# Li4MgZnSiGeO8 (Pm): finding the pressure that gives the wanted density

Goal for Li4MgZnSiGeO8 (Pm): find the pressure that gives a density of 3.529 g/cm³, to within 0.008 g/cm³. Runs are done in LAMMPS at the rigid-ion Morse level. We can set up runs at 0, 1.5, 3, 4.5 and 6 GPa and at no other setting.

Starting at 0 GPa, the calculation gives 3.384 g/cm³.

Current value too low. As pressure raises the density, 1.5 GPa is the setting to try now. It gives 3.429 g/cm³.

On a linear estimate the target lies at about 4.8 GPa. The closest setting that can be run is 4.5 GPa: 3.512 g/cm³.

Not yet at the target, though the trend is right. At 6 GPa the result is 3.551 g/cm³.

Search ends without a match. 4.5 GPa and 6 GPa are adjacent settings, and 3.529 g/cm³ falls between their results. Neither is within the tolerance. The nearer one is 4.5 GPa, with 3.512 g/cm³. Linear interpolation puts the target at about 5.2 GPa.